## Finding the pressure at which NaCu3O2 (R-3m) has the desired band gap

Calculations with WC, run in Elk, are used to find the pressure that gives NaCu3O2 (R-3m) a band gap of 1.366 eV within 0.007 eV. The structures used were those relaxed previously with PBEsol, a separate method. The available settings are limited to 0, 2.5, 5 and 10 GPa, and no runs can be made at other values.

Starting at 2.5 GPa, the result is 1.347 eV.

Too low. With one run only, the direction is unclear, and a second run at 10 GPa is made. It yields 1.423 eV.

The last two runs, joined by a straight line, point to about 4.4 GPa. At 5 GPa, the nearest setting available, the result is 1.381 eV.

Result: no setting found. The target (1.366 eV) lies between the values from 2.5 GPa and 5 GPa, two neighbouring settings, and both miss the tolerance. The closest value is 1.381 eV, from 5 GPa. A linear estimate between them gives about 3.9 GPa.